For AlGaO3 (R3c), the aim is to find the strain along [0001] under uniaxial stress at which the transverse strain comes to 0.47 %, within 0.07 %, using PBEsol calculations in VASP 6.6.1. Only the settings -3, -1.5, +1.5 and +3 % were available for the runs.

With +3 % as the first setting, the result is -0.59 %. It is known that a crystal that is stretched in one direction usually shrinks across it. With the present value too low, the next run therefore uses +1.5 %, which yields -0.30 %. According to a linear estimate from the last two runs, the target lies near -2.5 %. The closest available setting, -3 %, gives 0.65 %. From a straight line through the last two points, about -2.1 % should reach the target. Running at the nearest setting, -1.5 %, gives 0.32 %. Between the neighbouring settings -3 % and -1.5 %, the results bracket the target of 0.47 % without either falling inside the tolerance. The search therefore finds no suitable setting. Closest is -1.5 %, which gives 0.32 %, and a straight line between the two results meets the target at about -2.2 %.